# Tuning the band gap of W2Te3S (single layer) by biaxial strain in its plane

This search concerns W2Te3S (single layer): which biaxial strain in its plane gives a band gap of 1.087 eV, within 0.020 eV? Each run is a PBEsol calculation in VASP. We can only run the calculations at -1.5, 0, +1.5 and +3 %.

The first run, at 0 %, gives 1.224 eV.

That is too high. One run does not show which way to go, so a second run follows at +3 %. It gives 0.900 eV.

The linear estimate from the last two runs puts the target near +1.3 %. We run at +1.5 %, the closest setting available, and get 1.100 eV.

The value lies within the tolerance of the target, so no further runs are needed.